### Determination of the biaxial strain in the (110) plane at which MgF2 (rutile) attains a target minimum direct gap

The question addressed was at which biaxial strain in the (110) plane the minimum direct gap of MgF2 (rutile) attains 7.83 eV, within 0.02 eV. It was answered by r2SCAN+D3(BJ)-ATM calculations performed with the unnamed code. All structures had been relaxed previously, using r2SCAN. Runs are available at 0, +1, +2 and +3 % only.

The first run, at +1 %, gave 7.95 eV. The first value lies above the target. To establish which way to proceed, a second run was carried out at +2 %. The result was 7.82 eV. The target of 7.83 eV is thus met within the tolerance, and the search is ended after two runs. The setting at which exactly 7.83 eV would be obtained is estimated by interpolation at about +1.92 %.